For HfTaC2 (R-3m), the thickness of a film with (11-20) faces was sought at which the work function equals 3.855 eV to within 0.010 eV, using VASP 6.6.1 with r2SCAN. No settings other than 4.8, 6.4, 8 and 9.6 Å are accessible in the calculations.

Starting at 6.4 Å gave 3.691 eV. A value below the target was obtained, and one run alone gives no direction, so 4.8 Å was tried next, with the result 3.857 eV. This lies within the tolerance, and the search was completed.